Searching crystals that contain carbon for a target elastic constant C44

Using PET-MAD-S 1.6 in UPET, we work through 16 crystals that contain carbon, one at a time, in search of an elastic constant C44 of 172.05 GPa within 7.00 GPa.

For each candidate, the formation energy is already known from earlier calculations:

| candidate | formation energy (eV/atom) |
|---|---|
| ZrV3C4 (R-3m) | −0.642 |
| Si2Ge3Sn2C (R3m) | 0.264 |
| TiVC2 (P4/mmm) | −0.802 |
| RuWC2 (P3m1) | 0.468 |
| TiC (rock salt) | −1.047 |
| TaSiC2 (P-4m2) | −0.007 |
| TiNb2C3 (P-3m1) | −0.830 |
| Ca3Hf3Si2C2 (P-4m2) | −0.275 |
| SiC (rock salt) | 0.455 |
| ZrNb4C2N3 (R-3m) | −1.049 |
| In2CS (P3m1) | 0.087 |
| Ti3Ta3Al2C4 (P-3m1) | −0.829 |
| ScAuC (P6_3mc) | 0.025 |
| TaNbWC3 (I4mm) | −0.400 |
| SnC (P6_3mc) | 0.730 |
| LuB2C2 (P4/mbm) | −0.539 |

Among crystals that contain carbon, a higher formation energy mostly goes with a lower elastic constant C44, according to earlier results. The search uses this to pick the next candidate. We begin with TiVC2, which gives 140.83 GPa. The value falls short of the target, so we move to TiC, whose formation energy of −1.047 eV/atom is lower. It gives 169.98 GPa. This crystal meets the target of 172.05 GPa, and the search stops.